Steering InCuSe2 (I-42d) towards a target lattice parameter c through the share of Se replaced by S

The question is simple: for which share of Se replaced by S does the lattice parameter c of InCuSe2 (I-42d) come to 11.16 Å, within a margin of 0.03 Å? Calculations with r2SCAN+D3(BJ) in the unnamed plane-wave code supply the answer. The calculations can only be run at a fixed set of settings, however: 0, 25, 50, 75 and 100 %.

We begin at 75 %, which yields 11.21 Å.

The result lies above the target. To learn which way to move, we need a second point, so the next run is at 100 %. It comes out at 11.08 Å.

The search ends without a match. The target of 11.16 Å lies between the results for 75 % and 100 %, which are neighbouring settings, but neither comes within the tolerance. The closer of the two is 75 %, at 11.21 Å, and a straight line between the two results would reach the target at about 85 %.